Which of 8 crystals of space group Pmm2 has a Fermi velocity of 8.1 ×10⁵ m/s, within 0.2 ×10⁵ m/s? I worked through them one at a time with optB88-vdW calculations in VASP 6.6.1.

These are the candidates and their mean atomic mass, which I already had.

\begin{tabular}{lr}
\hline
candidate & mean atomic mass (u) \\
\hline
VWC2 & 65 \\
LuYZrTa & 134 \\
AlBPN & 21 \\
NiPdSi2 & 55 \\
NiIrSi2 & 77 \\
AlAsPN & 37 \\
NbMoN2 & 54 \\
Si2SnC & 47 \\
\hline
\end{tabular}

For crystals of space group Pmm2, earlier results show that those with a higher mean atomic mass mostly have a lower Fermi velocity, so I used that to guide the choice.

For NiIrSi2, my first candidate, the Fermi velocity is 5.3 ×10⁵ m/s. That is too low. The next candidate has a lower mean atomic mass. It is AlAsPN, at 37 u, and it gives 5.7 ×10⁵ m/s. The value is too low, so AlBPN is tried next for its lower mean atomic mass of 21 u. It gives 7.9 ×10⁵ m/s. So this crystal is the answer, after three runs.